A crystal with a set band gap among crystals that contain indium

This search looks for a band gap of 2.28 eV, within 0.10 eV, among 14 crystals that contain indium, calculating one candidate at a time with HSEsol in VASP 6.6.1. The crystal structures were relaxed beforehand with PBEsol.

The table lists the known mean atomic mass of each candidate.

| candidate | structure | mean atomic mass (u) |
|---|---|---|
| GaIn2AsP2 | Imm2 | 72.71 |
| In4SbAs3 | P-43m | 100.73 |
| NaInS2 | R-3m | 50.48 |
| In6SbAs5 | P31m | 98.77 |
| AlInSbN | Pmm2 | 69.39 |
| InAlSb2 | P-4m2 | 96.33 |
| LaIn2BiO6 | P-3m1 | 67.35 |
| Ga2InN3 | P-3m1 | 49.38 |
| In6S7 | P2_1/m | 70.26 |
| Y2ScInO6 | R3 | 43.36 |
| MnInBr3 | R3m | 81.89 |
| NbInO4 | Cmmm | 45.29 |
| GaInP2 | P-4m2 | 61.62 |
| GaInO3 | P6_3/mmc | 46.51 |

Among crystals that contain indium, earlier results link a higher mean atomic mass to a smaller band gap in most cases. The search uses this.

1. The search starts with MnInBr3, which gives 2.47 eV.
2. A higher mean atomic mass should lower the result, so In6SbAs5 (98.77 u) follows and gives 0.27 eV.
3. Too low, so the search moves to a lower mean atomic mass and takes InAlSb2 (96.33 u), which yields 1.25 eV.

After three runs, the search stops without a result. The results and the search rule place the wanted mean atomic mass between 81.89 u and 96.33 u. None of the untried candidates lies in this interval. The nearest value came from MnInBr3: 2.47 eV.